I wanted to find, among 15 crystals that contain bismuth, one with a bulk modulus of 78.8 GPa give or take 5.0 GPa. Each candidate was calculated in turn with PET-OMat-S in UPET.

Earlier calculations give the volume per atom of each candidate, listed in the table below.

| candidate | structure | volume per atom (Å³) |
|---|---|---|
| Ag3BiS3 | R3c | 23.7 |
| Cu2BiS3 | P2_1/c | 22.1 |
| K2Pb3Bi | R-3m | 36.9 |
| Lu3PdPt2Bi3 | Imm2 | 24.6 |
| LuBi | rock salt | 30.4 |
| IrBi3 | Im-3 | 29.6 |
| In2Ni6BiSb | Pmm2 | 16.3 |
| LaGdPt2Bi2 | P-4m2 | 27.1 |
| YCr2BiO6 | R3 | 12.9 |
| Ba2SrCaLi4Bi4 | C2/m | 30.8 |
| Al2BiAs | P3m1 | 28.3 |
| ScAl2BiO6 | P-3m1 | 11.8 |
| BaSrHf2Pd4Bi4 | R3m | 27.2 |
| LaBi | rock salt | 37.0 |
| In2Co3Pd3Bi2 | Pmm2 | 18.7 |

I chose the next candidate using a trend from earlier results: for crystals that contain bismuth, a larger volume per atom mostly means a lower bulk modulus.

I began with LaBi. Its bulk modulus comes out at 46.4 GPa. The value is too low, so LuBi is tried next for its smaller volume per atom of 30.4 Å³. It gives 50.4 GPa. To bring the value up, Lu3PdPt2Bi3 is chosen for its smaller volume per atom (24.6 Å³). Result: 88.3 GPa. The straight line through the last two points hits the target around a volume per atom of 26.1 Å³. LaGdPt2Bi2 is closest among the rest, with 27.1 Å³, and gives 81.9 GPa. That matches 78.8 GPa, so this is the crystal I was after, found in four runs.